Finding a crystal with a chosen linear thermal expansion coefficient at 300 K among crystals with the Heusler structure

Calculations with PBEsol in Quantum ESPRESSO 7.5 are used to find, among 13 crystals with the Heusler structure, one whose linear thermal expansion coefficient at 300 K is 32.74 ×10⁻⁶/K within 0.40 ×10⁻⁶/K. Candidates are taken one at a time.

The table below gives the bulk modulus of each candidate, taken from earlier calculations.

```
candidate  bulk modulus (GPa)
ZrZnAg2                   126
LiIn2Rh                   105
Li2MgPb                    32
LiNi2Si                   166
LiGa2Rh                   124
HfAlPd2                   175
Al2CoCu                   163
ScPd2Sn                   143
HfInAg2                   125
TaGaCu2                   181
LiAg2Si                    95
LiAl2Rh                   129
Y2ZnCu                     73
```

For crystals with the Heusler structure, previous results indicate that the bulk modulus and the linear thermal expansion coefficient at 300 K tend to move in opposite directions, a higher bulk modulus mostly accompanying a smaller linear thermal expansion coefficient at 300 K. The next candidate is chosen with this in mind.

The first calculation, for LiGa2Rh, yields 14.77 ×10⁻⁶/K.

The result is below the target, which points to a crystal with a lower bulk modulus. Li2MgPb, whose bulk modulus is 32 GPa, gives 32.82 ×10⁻⁶/K.

The crystal sought has therefore been found, after two runs.